Here I try to find, out of 10 crystals of space group Cmmm, one whose mean nearest-neighbour distance is 1.980 Å within 0.020 Å. Each candidate is calculated separately with SevenNet-l3i5 in SevenNet 0.13.0. Each candidate's mean atomic mass is known beforehand and appears below.

| candidate | mean atomic mass (u) |
|---|---|
| Zn3SnS4 | 55.4 |
| RuPbO4 | 62.0 |
| Fe3Ni2Pt | 80.0 |
| Al8CoRh2IrRu4 | 67.3 |
| Mg2ZnSnO4 | 37.1 |
| TaV2W3 | 139.1 |
| WMo2O9 | 43.3 |
| Zr2VWO8 | 45.4 |
| LuAlB4 | 40.9 |
| MgCuF4 | 27.3 |

I chose candidates with this in mind: among crystals of space group Cmmm, earlier results show that the mean nearest-neighbour distance is mostly larger where the mean atomic mass is higher.

I start with TaV2W3, whose mean nearest-neighbour distance comes out at 2.642 Å. Too high, so next comes RuPbO4 with a lower mean atomic mass of 62.0 u, giving 2.018 Å. From a straight line through the last two points, the target should lie at a mean atomic mass of about 57.3 u. Among the remaining crystals, Zn3SnS4 at 55.4 u is closest. It gives 2.581 Å. Contrary to the rule of thumb, Zn3SnS4 took the value further from the target. The mean atomic mass clearly does not decide everything, and I go on. To bring the value down, I pick MgCuF4, with a lower mean atomic mass (27.3 u), and get 1.981 Å. This crystal meets the target of 1.980 Å, which ends the search.